Which biaxial strain in the (001) plane gives the target band gap for Ba2ZrSnO6 (P4/mmm)

Using GPAW 26.7.0 with HSE06@PBE, I looked for the biaxial strain in the (001) plane at which the band gap of Ba2ZrSnO6 (P4/mmm) came to 4.18 eV, allowing a deviation of 0.02 eV. The structures were not relaxed in these runs, as that had already been done with PBEsol. Only the settings -2.4, -1.2, 0, +1.2 and +2.4 % were available for runs, so I could not check anything in between.

At 0 %, the first result was 4.05 eV.

The result fell short of the target, and I did not yet know which way to go, so I ran +1.2 % next to find out. It gave 3.93 eV.

A straight line through the last two runs reached the target at about -1.3 %. The nearest available setting was -1.2 %, which gave 4.17 eV.

That was within the tolerance of the target, so the search stopped there.